## Finding the share of N replaced by As that gives AlGaIn2N4 (Pm) a chosen density

The question is what share of N replaced by As brings the density of AlGaIn2N4 (Pm) to 5.76 g/cm³, give or take 0.04 g/cm³. It is settled by MACE-MPA-0 calculations in MACE. Runs are possible only at 0, 25, 50, 75 and 100 %.

The search begins at 0 %, which gives 5.89 g/cm³. 50 % comes next and gives 5.52 g/cm³. The opening run, made at the end of the range, came out too high, which left only one direction to search. A straight line through the two latest points meets the target at roughly 18 %. Next is 25 %, the nearest available, giving 5.78 g/cm³. This is close enough, and the search ends.